This search covers 10 films with (11-20) faces that contain selenium. The goal is an ionisation energy of 5.323 eV within 0.100 eV, and we calculate candidates one at a time using PBE in CP2K 2026.2. The geometries come from an earlier relaxation with PBEsol.

Earlier calculations give the band gap of each candidate, listed below.

| candidate | crystal structure | film | band gap (eV) |
|---|---|---|---|
| Y4SeC2S(11-20) | – | 7 Å, S at the surface | 0.8 |
| MnHgSeS(11-20) | P3m1 | 8.3 Å | 0.4 |
| Zn4CdSeS4(11-20) | R3m | 7.8 Å | 2.2 |
| Hg2SeS(11-20) | P3m1 | 4.3 Å | 1.5 |
| Y2SeC(11-20) | – | 7 Å, Se at the surface | 0.8 |
| Zn2SeS(11-20) | R3m | 5.8 Å | 2.2 |
| MnCdTeSe(11-20) | R3m | 4.4 Å | 0.8 |
| K4TeSe(11-20) | R-3m | 8.3 Å | 1.7 |
| Zn5Te3Se2(11-20) | R3m | 8.4 Å | 1.8 |
| SnPbTeSe(11-20) | R3m | 6.6 Å | 0.3 |

In earlier results for films with (11-20) faces that contain selenium, the ones whose band gap is larger mostly have an ionisation energy that is higher, so the band gap is a useful guide here.

The search begins with Y2SeC(11-20). Its ionisation energy is 3.307 eV.

Below the target. Zn4CdSeS4(11-20) has a larger band gap, 2.2 eV, and gives 5.953 eV.

Following a straight line through the two latest results, we aim for a band gap of about 1.9 eV. That points to Zn5Te3Se2(11-20) (1.8 eV), which gives 5.284 eV.

With that, the crystal we were after is found, after three runs.